Here we look for a biaxial strain in the (110) plane that brings the phonon-limited hole mobility at 300 K normal to the strained plane of GaN (zinc blende) to 92.62 cm²/(V s). The tolerance is 3.00 cm²/(V s). The runs use r2SCAN in VASP 6.6.1. For the mobility, the bands were fitted to HSE06 in VASP, and the electron–phonon couplings come from a GGA in Quantum ESPRESSO. Pick from -3, -2, -1 and 0 %. Those are the only settings we can run.

Our first setting is −3 %. It gives 41.01 cm²/(V s). The first run sat at one end of the settings, and the value was too low. There is nowhere to go but the other way. So the next run uses −2 %, which gives 42.60 cm²/(V s).

That step went the right way, but not far enough. The next run is at −1 %, further on. It gives 52.17 cm²/(V s). Good direction, but we need more. At 0 % the result is 93.95 cm²/(V s). That is within the tolerance, so the search stops here.